Finding the biaxial strain in the (10-10) plane that gives Re (hcp) the in-plane stress I want

The question is at which biaxial strain in the (10-10) plane the in-plane stress of Re (hcp) reaches 6.1 GPa, within 2.0 GPa, and PET-MAD-S 1.6 calculations in UPET are used to find it. We can run the calculation at -3, -1.5, +1.5 and +3 % and at no other setting.

A first calculation at +3 % comes out at 15.9 GPa. The value so far is too high, and since more stretching needs more tensile stress, the next setting to try is +1.5 %, which gives 7.3 GPa. That falls within the tolerance, so no further runs are needed.